To pin down the share of N replaced by C at which ZrN (rock salt) had a mean nearest-neighbour distance of 2.290 Å, within 0.003 Å, a series of rev-vdW-DF2 runs was made in VASP. Only a fixed set of settings was available for the simulations: 0, 25, 50, 75 and 100 %.

Starting at 50 %, the calculation returned 2.317 Å. The first value was too high. Without knowing which way to move, we ran a second calculation at 100 %, which gave 2.348 Å. A straight line through the last two runs reached the target at about 6 %. The nearest available setting was 0 %, which gave 2.290 Å. That was close enough to 2.290 Å, and the search ended after three runs.